To find which of 10 crystals of space group P-4m2 reaches a band gap of 0.342 eV within 0.050 eV, the candidates are calculated in turn with PBEsol in FLEUR. The crystal structures used here were relaxed beforehand with PBE.

The search is guided by the mean atomic mass, which is known for each candidate and listed here.

| candidate | mean atomic mass (u) |
|---|---|
| YTaO4 | 55.64 |
| Ge2SnPb | 117.79 |
| Fe2Co3Pt3 | 109.22 |
| GaIn3Pt2 | 134.06 |
| SiC3 | 16.03 |
| HfPbO4 | 74.95 |
| MgCu2Te2 | 81.32 |
| Rb3K3Cu2O2 | 53.28 |
| In2SbAs | 106.58 |
| Al2SbP | 51.67 |

Earlier results for crystals of space group P-4m2 show that those with a higher mean atomic mass mostly have a smaller band gap. The next candidate is chosen with this in mind.

1. The first crystal to be calculated is Fe2Co3Pt3, and the result is 0.000 eV.
2. The result is below the target. The search therefore moves to a crystal with a lower mean atomic mass, MgCu2Te2 (81.32 u), which gives 0.000 eV.
3. Because the value is too low, the search turns to YTaO4, which has a lower mean atomic mass (55.64 u). The calculation gives 2.368 eV.
4. The last two results, joined by a straight line, meet the target at a mean atomic mass of about 77.61 u. Of the remaining crystals, HfPbO4 (74.95 u) is closest. It gives 0.330 eV.

The search is complete after four runs, because this crystal matches the target within the tolerance.